At which biaxial strain in the (0001) plane does the static permittivity of GaBN2 (P3m1) come to 10.99, within 0.08? We determine this with PBEsol in VASP 6.6.1. Only the settings -2, -1, 0, +1 and +2 % are open to calculation.

At 0 %, the first run yields 10.47. The result falls short of the target, but one run alone does not indicate the direction. A second run at +1 % gives 10.94. The value falls within the tolerance, and the search concludes here.